**Formation energy as a selection criterion for crystals that contain sulfur**

Among 10 crystals that contain sulfur we look for a crystal whose formation energy is -0.74 eV/atom to within 0.04 eV/atom. Each candidate is calculated separately with r2SCAN, using VASP.

The mean atomic mass of each candidate is known beforehand. The values are:

\begin{tabular}{lrr}
\hline
candidate & structure & mean atomic mass (u) \\
\hline
Ga2Se2S & Cm & 65.89 \\
ZnCdCu4Sn2S8 & C2 & 57.87 \\
Mg3Zn3TeS5 & P3m1 & 46.41 \\
Ag4SO & P-43m & 79.92 \\
Zn3Cd3SeS5 & P3m1 & 64.39 \\
K2NbAgS4 & Fddd & 50.90 \\
Cd2Pb2TeSeS2 & Amm2 & 113.74 \\
Zn2GaAgS4 & Ama2 & 54.57 \\
CdHg2Se2S & Imm2 & 117.27 \\
Pd2Te2SeS & Pm & 96.51 \\
\hline
\end{tabular}

Earlier results for crystals that contain sulfur show that those with a higher mean atomic mass mostly have a higher formation energy. This guides the choice of candidates.

First, Mg3Zn3TeS5 is calculated, with a formation energy of -1.20 eV/atom.

The last value is too low. Choosing a higher mean atomic mass leads to Ag4SO, with a mean atomic mass of 79.92 u, which gives -0.14 eV/atom.

The last two points, taken on a straight line, give about 60.95 u as the mean atomic mass for the target. The nearest remaining crystal is ZnCdCu4Sn2S8, at 57.87 u, and it yields -0.55 eV/atom.

Linear estimate from the last two results: the target should lie at a mean atomic mass near 47.65 u. The closest remaining candidate is K2NbAgS4, with 50.90 u. Its result is -1.19 eV/atom.

A linear estimate places the target near a mean atomic mass of 55.80 u. The next candidate is Zn2GaAgS4 (54.57 u), the closest of those remaining, with a result of -0.76 eV/atom.

With a result this close to -0.74 eV/atom, this crystal is the one looked for, and the search is complete.